A target ionisation energy among films with (111) faces that contain chlorine

Task: among 8 films with (111) faces that contain chlorine, find one whose ionisation energy is 5.83 eV, within 0.05 eV. The ionisation energy comes from PBEsol calculations in VASP, done one at a time.

Earlier calculations give the mean nearest-neighbour distance for each candidate, as listed below.

| candidate | crystal structure | film | mean nearest-neighbour distance (Å) |
|---|---|---|---|
| Cs2SnCl6(111) | Fm-3m | 6.0 Å | 2.693 |
| Si3Cl(111) | – | 9 Å, H-capped, Cl at the surface | 2.208 |
| Ge4Cl(111) | – | 13 Å, H-capped, Cl at the surface | 2.334 |
| Si4Cl(111) | – | 13 Å, H-capped, Cl at the surface | 2.235 |
| Cs2TiCl6(111) | Fm-3m | 5.9 Å | 2.599 |
| Ca3Cl2F4(111) | – | 9 Å, Cl at the surface | 2.420 |
| Ge3Cl(111) | – | 10 Å, H-capped, Cl at the surface | 2.303 |
| Cs2HfCl6(111) | Fm-3m | 11.9 Å | 2.694 |

In films with (111) faces that contain chlorine, as earlier results show, the ionisation energy mostly rises with the mean nearest-neighbour distance: a larger mean nearest-neighbour distance goes with a higher ionisation energy. This guides the search.

The first calculation, for Si3Cl(111), gives 5.63 eV. The value lies below the target, so the next candidate needs a larger mean nearest-neighbour distance. Si4Cl(111), with 2.235 Å, gives 5.62 eV. The result for Si4Cl(111) moved away from the target, against the rule of thumb. So the mean nearest-neighbour distance is not all that counts. The search goes on. Since the value is too low, Ge4Cl(111) is chosen next for its larger mean nearest-neighbour distance, 2.334 Å. It gives 5.82 eV. This is the crystal the search was aiming for.